Calculations with PBEsol in VASP are used to locate the share of Se replaced by S at which the lattice parameter a of ZnSe (wurtzite) equals 3.88 Å to within 0.01 Å. Runs are available only at 0, 25, 50, 75 and 100 %.

The first run, at 75 %, gives 3.83 Å. Since the result lies below the target and the direction of change is not yet known, a second run follows at 25 %: 3.93 Å.

A linear estimate from the last two runs puts the target near 50 %. The closest setting available is 50 %, and it yields 3.88 Å. The search is complete after three runs, since this value is within the tolerance.